## Finding the pressure that gives Sn2Pb2Se3S (I4/mmm) the wanted density

The goal is a density of 6.958 g/cm³ for Sn2Pb2Se3S (I4/mmm), within 0.010 g/cm³. We change the pressure and calculate the density with r2SCAN, using the unnamed plane-wave code. The available settings are 0, 0.5, 1, 1.5 and 2 GPa. No other values can be used.

The first run is at 1.5 GPa. It gives 7.074 g/cm³.

The current value is too high. Because pressure raises the density, the next setting is 1 GPa. This run gives 7.014 g/cm³.

A straight line through the last two points crosses the target near 0.53 GPa. The closest setting we can run is 0.5 GPa. It gives 6.952 g/cm³.

The result is within the tolerance. The search is done.